This search sought the pressure giving AlAsO3 (R3m) a density of 4.435 g/cm³, within 0.010 g/cm³. All runs used SevenNet-l3i5+D3(BJ) with SevenNet 0.13.0. Runs were possible only at 0, 1.5, 3, 4.5 and 6 GPa.

Run 1 was made at 0 GPa and gave 4.409 g/cm³.

The last value came out too low. As pressure raises the density, the appropriate side was clear, and 1.5 GPa produced 4.465 g/cm³.

No available setting satisfied the tolerance. The two neighbouring runs, 0 GPa and 1.5 GPa, enclosed 4.435 g/cm³ between them. The nearer result belonged to 0 GPa (4.409 g/cm³), and linear interpolation indicated about 0.7 GPa.